For Nb3Al (Pm-3n), the strain normal to the plane depends on the biaxial strain in the (110) plane. Using PET-OMat-S in UPET 0.3.1, we search for the biaxial strain in the (110) plane that gives -1.267 %, within 0.100 %. Consider only -1, -0.5, +0.5 and +1 %, since runs at any other setting are not possible here.

A first calculation at -1 % gives 1.355 %. With the value too high, the next setting is chosen on the side indicated by the fact that a crystal that is stretched in a plane usually gets thinner across it. This is -0.5 %, and the result is 0.658 %. From the last two runs, a linear estimate gives +0.88 %. The run at the nearest setting, +1 %, yields -1.256 %. This meets the target of -1.267 % within the tolerance. The search ends after three runs.